Setting share of P replaced by As to reach a chosen Debye temperature in SnP (rock salt)

The aim is to find the share of P replaced by As at which SnP (rock salt) attains a Debye temperature of 298.5 K (tolerance 3.0 K). Calculations with PBE+D3(BJ) in CP2K are used to answer this. Results can be obtained at 0, 25, 50, 75 and 100 %. Intermediate or additional settings are not available.

The first run, at 25 %, gives 314.0 K. Since the value is too high and the direction is not yet known, 0 % is tried next. The result is 330.3 K. The straight line through the previous two results meets the target at about 49 %. Taking the nearest available setting, 50 %, the value obtained is 300.1 K. With this result inside the tolerance, the search stops.